### Exercise: screening films that contain zinc for a target work function

There are 11 candidates, all of them films that contain zinc. We want one with a work function of 4.432 eV, accurate to 0.030 eV. The calculations use PBEsol, run in VASP.

Earlier calculations provide one number per candidate, the mean nearest-neighbour distance. The table shows them.

```
candidate        crystal structure                     film  mean nearest-neighbour distance (Å)
VZn3(111)               Cu3Au type                    4.3 Å                                 2.50
ZnSiBiAs(11-20)                R3m                    6.2 Å                                 2.44
ZnAg2Au3(11-20)                  –   9 Å, Zn at the surface                                 2.72
Mg3ZnCu2O6(100)                  –  13 Å, Cu at the surface                                 2.10
Mg3Zn2Ag(001)                    –  14 Å, Ag at the surface                                 2.72
ZnAg3(0001)               P6_3/mmc                   11.6 Å                                 2.80
TiZnPd2(110)                P4/mmm                    4.6 Å                                 2.56
ZnFeNi2(110)                  Pmmm                    6.1 Å                                 2.42
ZnCoRuGe(110)                F-43m                    6.2 Å                                 2.47
Zr2ZnNiGe2(010)               Immm                    7.7 Å                                 2.58
ZnNiS4(010)                 P2_1/c                   11.4 Å                                 2.17
```

Among films that contain zinc, a larger mean nearest-neighbour distance mostly goes with a smaller work function. This is known from earlier results. It helps us choose the next candidate.

The first candidate is Zr2ZnNiGe2(010). Its work function comes out as 4.236 eV. That value is too low. A smaller mean nearest-neighbour distance should help, so we try ZnCoRuGe(110) (2.47 Å). The result is 4.833 eV. From the last two points, a straight line predicts a mean nearest-neighbour distance of roughly 2.54 Å. The nearest remaining crystal is TiZnPd2(110), with 2.56 Å. It yields 4.452 eV. The tolerance is met. We have found the crystal after three runs.